The task is to find the strain along [11-20] under uniaxial stress that gives Bi2Te3 (R-3m) a density of 7.65 g/cm³, to within 0.01 g/cm³. The runs use r2SCAN+D3(BJ) in the unnamed code. Calculations are available only at the following settings: -3, -1.5, 0, +1.5 and +3 %.

The search begins at 0 %, with a result of 7.61 g/cm³. The value so far is too low. Since stretching a crystal usually lowers its density, the next run moves to -1.5 %, which gives 7.65 g/cm³. With this value inside the tolerance, no further runs are needed.